Estimated Vickers hardness of Ge2SnN4 (Pm) versus share of Ge replaced by Si: search for a target value

Runs with PET-MAD-S 1.6 in UPET determine at which share of Ge replaced by Si the estimated Vickers hardness of Ge2SnN4 (Pm) comes to 9.09 GPa, within 0.10 GPa. Results can be obtained for 0, 25, 50, 75 and 100 %, but not for intermediate or other settings.

At 75 %, the first run yields 11.39 GPa. Since the value is too high and one point gives no direction, 100 % is tried next, giving 12.07 GPa. The last step went the wrong way, so 50 %, on the other side, is next. It gives 10.18 GPa. Fitting a straight line to the last two runs puts the target near 21 %. At 25 %, the nearest available setting, the result is 9.41 GPa. The direction was right, the step too short. A run further on, at 0 %, gives 8.82 GPa. None of the available settings meets the target. The results for 0 % and 25 %, which are neighbours, enclose 9.09 GPa but both lie outside the tolerance. Of the two, 0 % is closer, with 8.82 GPa. Linear interpolation gives an estimate of about 11 %.

All runs so far, in chronological order:

```
share replaced (%),estimated Vickers hardness (GPa)
75,11.39
100,12.07
50,10.18
25,9.41
0,8.82
```